The question is at which biaxial strain in the (0001) plane the density of CrAgTe2 (R3m) reaches 6.26 g/cm³, within 0.01 g/cm³. This is answered by calculations with SevenNet-l3i5 in SevenNet. Calculations can be carried out at 0, +1, +2 and +3 % only.

The first run, at +2 %, gives 6.33 g/cm³. The value so far is too high. Since stretching a crystal usually lowers its density, the next run uses +3 %, which gives 6.26 g/cm³. With this, the tolerance is satisfied and the search was stopped.